The question is which biaxial strain in the (001) plane brings the mean nearest-neighbour distance of Zn2GaPN4 (I-4) to 1.791 Å, within 0.001 Å. Calculations with PBEsol in VASP 6.6.1 answer it. The available settings are 0, +1, +2 and +3 %. No others can be run.

The search starts at 0 %. The result is 1.787 Å.
So far the result is too low. Since stretching a crystal usually moves its atoms apart, the next setting is +2 %. It gave 1.796 Å.
A straight line through the last two runs reaches the target near +0.9 %. The nearest available setting is +1 %. It gives 1.791 Å.
This is within the tolerance. The search ends.